Among 9 crystals of space group P3m1 that contain sulfur, one with an elastic constant C13 within 0.2 GPa of 8.2 GPa is sought. Calculations with r2SCAN+D3(BJ) in VASP 6.6.1 are run for one candidate at a time.

For each candidate, the formation energy is already known from earlier calculations:

```
candidate  formation energy (eV/atom)
AlSnPS                        -0.4774
HfSeS                         -1.7244
SnSeS                         -0.5139
Ga4TeSeS2                     -0.6295
HfTiS4                        -1.7084
HfPtS4                        -1.1913
AlSiPS                        -0.6172
AlGePS                        -0.5581
Al4TeSeS2                     -0.7746
```

Earlier results for crystals of space group P3m1 that contain sulfur show that those with a higher formation energy mostly have a higher elastic constant C13. This guides the choice of candidates.

1. For AlSnPS, the first candidate, the result is 13.7 GPa.
2. That is too high, so a crystal with a lower formation energy comes next: HfSeS, with -1.7244 eV/atom. It gives 8.3 GPa.

With this result, the search has found its crystal.